**Screening crystals of four elements for a wanted effective hole mass**

Among 8 crystals of four elements, the goal is an effective hole mass of 2.376 mₑ, within 0.090 mₑ. Candidates are calculated individually with PBEsol using Quantum ESPRESSO. The atomic positions and cell shapes were taken from a prior r2SCAN relaxation. For each candidate we already have the band gap from earlier calculations:

```
candidate	structure	band gap (eV)
MgSiSnO5	Amm2	2.433
Zn2CdHgS4	Cm	0.726
CaTiSO2	P4/mmm	0.841
Zr2SiGeO8	I-4	4.053
YScIn2N4	Cm	1.115
SrCaC2O6	Pmc2_1	4.791
ScGaIn2N4	Cm	1.004
BaTiSO2	P4/mmm	0.553
```

Among crystals of four elements, the earlier results show a trend: a larger band gap mostly comes with a larger effective hole mass. This tells us where to look.

Starting with ScGaIn2N4, the calculated effective hole mass is 0.519 mₑ. Too low, so the next choice is Zr2SiGeO8, whose band gap is larger at 4.053 eV. The result is 1.507 mₑ. This is too low. Going to a larger band gap leads to SrCaC2O6, at 4.791 eV, which gives 3.859 mₑ. At this point there is nothing left to try. The rule we used, together with the values already in hand, puts the band gap of the wanted crystal between 4.053 eV and 4.791 eV, with 2.376 mₑ as the aim. None of the untried candidates has a value in that range. For reference, Zr2SiGeO8 came closest at 1.507 mₑ.